The aim is the biaxial strain in its plane at which the ionisation energy of MoTe2 (single layer) comes to 5.273 eV, within 0.004 eV. The runs use HSE06 in VASP 6.6.1. Structures come from a prior relaxation with PBE. Only the settings -1, -0.5, 0, +0.5 and +1 % can be computed.

Starting at −1 %, the value is 5.183 eV. An extreme setting was tried first and returned a value below the target. The search continues on the one side left, with −0.5 %, which gives 5.205 eV. The linear estimate from the last two runs is about +1.05 %. The closest setting available is +1 %, which gives 5.273 eV. The result lies close enough to 5.273 eV, within the tolerance, and the search is complete.